### Searching crystals of three elements for a given effective electron mass

Among 9 crystals of three elements, we seek an effective electron mass of 0.15 mₑ, within 0.02 mₑ. Each trial is one LDA calculation in GPAW 26.7.0. The geometries come from an earlier relaxation with another method, PBE+D3(BJ). Start from minimum direct gap, known for each candidate from earlier calculations.

```
candidate  structure  minimum direct gap (eV)
Ag4I3Cl         P3m1                    0.853
BiSbS3        P2_1/m                    0.400
W4Te3Se5        P3m1                    0.971
InAuBr4         C2/m                    0.373
Sn4Se3S5        P3m1                    0.850
Mg2ZnCl6        C2/m                    4.548
Ga5InTe6          Cm                    0.591
PtSnS4          C2/m                    1.143
SnPb3I8         P2/m                    1.837
```

Guide: in earlier results for crystals of three elements, the effective electron mass is mostly larger where the minimum direct gap is larger.

First, Mg2ZnCl6. Its effective electron mass comes out as 1.08 mₑ.

Since the value is too high, Ga5InTe6 follows, its minimum direct gap being smaller at 0.591 eV. It yields 0.12 mₑ.

A linear estimate places the target at about 0.715 eV in minimum direct gap. Of the remaining crystals, Sn4Se3S5 (0.850 eV) is nearest. Result: 0.56 mₑ.

After three runs, the search for 0.15 mₑ stops without a match. The results and the search rule require a minimum direct gap between 0.591 eV and 0.850 eV, and none of the remaining candidates lies in that interval. The nearest value found was 0.12 mₑ, for Ga5InTe6.